Setting the change in volume per atom of TiNb3N4 (Pm-3m) by varying the pressure

Our question concerns TiNb3N4 (Pm-3m): which pressure yields a change in volume per atom of -3.684 % within 0.300 %? We proceed by running MACE-MPA-0 calculations in MACE. Since calculations could be done at 5, 10, 15 and 20 GPa only, the question must be answered among these values.

At 20 GPa, the starting point, the result is -5.923 %. 10 GPa comes next, because the first run sat at an extreme of the range and fell short. It gives -3.077 %.

The target lies between the results at 10 GPa and 20 GPa, so the next run is at 15 GPa, between the two. It gives -4.513 %. No available setting meets the tolerance. The neighbouring settings 10 GPa and 15 GPa bracket -3.684 %, yet both miss it. 10 GPa comes closest, with -3.077 %, and linear interpolation puts the target at roughly 12.1 GPa.